Using r2SCAN+rVV10 in VASP 6.6.1, I look for the pressure at which TiSnTe4 (P-3m1) reaches a volume per atom of 28.83 Å³, within 0.20 Å³. Available settings: 0, 1.5, 3, 4.5 and 6 GPa. Calculations at other settings are not possible.

I start at 3 GPa and obtain 27.85 Å³. My current result is too low, and pressure lowers the volume per atom. I therefore chose 0 GPa and obtained 30.28 Å³.

Fitting a straight line to the last two runs, I expect the target near 1.8 GPa. The run at 1.5 GPa, the nearest option, gives 28.85 Å³. It matches the target of 28.83 Å³ within the tolerance. Search complete.

I summarise all of these runs in the following table, in the order made.

```
pressure (GPa)  volume per atom (Å³)
3                              27.85
0                              30.28
1.5                            28.85
```